I ran rSCAN in GPAW 26.7.0 to find the pressure at which NaMoS3 (cubic perovskite) reaches a lattice parameter a of 4.72 Å. The tolerance was 0.01 Å. I can only run it at 0, 1.5, 3 and 6 GPa.

I started at 3 GPa. That gives 4.67 Å. The current value is too low. The relevant fact here is that pressure usually shortens the lattice parameters. Following it, the next setting is 1.5 GPa. That run gives 4.69 Å. A straight line through the last two runs reaches the target at about -0.7 GPa. The nearest available setting is 0 GPa, which gives 4.72 Å. That result meets the target within the tolerance. No further runs are needed.

Below are all the runs I just described, in the order they were made.

```json
[
  {"pressure (GPa)": 3, "a (Å)": 4.67},
  {"pressure (GPa)": 1.5, "a (Å)": 4.69},
  {"pressure (GPa)": 0, "a (Å)": 4.72}
]
```